# ZnO (zinc blende): setting the lattice thermal conductivity at 300 K by biaxial strain in the (111) plane

At what biaxial strain in the (111) plane does the lattice thermal conductivity at 300 K of ZnO (zinc blende) reach 46.45 W/(m K), within 0.80 W/(m K)? Calculations with PBEsol in VASP answer this. For this search, the available settings are 0, +1.5, +3 and +4.5 %. Values in between cannot be calculated.

The first run, at 0 %, gives 53.35 W/(m K). Because the first run sat at the end of the range and came out too high, only one side can be searched. +3 % is tried next. It yields 46.51 W/(m K). Close enough. The target of 46.45 W/(m K) is reached, and the search ends after two runs.